For BiSbTeSe2 (single layer), the biaxial strain in its plane was sought at which the minimum direct gap equals 1.061 eV, within 0.007 eV. The answer was obtained from PBEsol calculations in FLEUR MaX-R8.1. Structural relaxation had been carried out beforehand with r2SCAN. The answer has to be looked for among -2, -1, 0, +1 and +2 %, since runs are possible at these settings only.

First, a run at 0 % was made, giving 1.149 eV. Too high a value was obtained, and one run does not show which way to go. A second run at +2 % gave 1.057 eV. The target of 1.061 eV is met within the tolerance, so no further runs were needed.